## Choosing the biaxial strain in the (100) plane that gives AlGaIn2O6 (Cm) a wanted band gap

Using PBEsol in ABINIT, we look for the biaxial strain in the (100) plane that brings the band gap of AlGaIn2O6 (Cm) to 1.652 eV, within 0.010 eV. Keep in mind, though, that runs are possible at 0, +1.5, +3 and +4.5 % and nowhere in between.

First we try 0 %. That gives 1.724 eV. The first run lay at the limit of the available settings, and its value is too high. Of the settings left, +1.5 % is taken next. The result is 1.650 eV. That is close enough, and with two runs made the search is finished.